### Determination of the biaxial strain in the (100) plane that sets the mean nearest-neighbour distance of NaLaTi2O6 (I-42m)

Target: a mean nearest-neighbour distance of 2.077 Å for NaLaTi2O6 (I-42m), within 0.003 Å. Variable: biaxial strain in the (100) plane. Method: PBE in VASP. For this search, runs are limited to -2.4, -1.2, 0, +1.2 and +2.4 %.

The search starts at +1.2 %, which gives 2.085 Å. With the result too high, the search turns to the side indicated by physics: stretching a crystal usually moves its atoms apart. Accordingly, -1.2 % is run next and returns 2.059 Å. The last two runs define a straight line that meets the target at about +0.5 %. At 0 %, the nearest setting available, the result is 2.077 Å. This is within the tolerance of the target, and the search stops after three runs.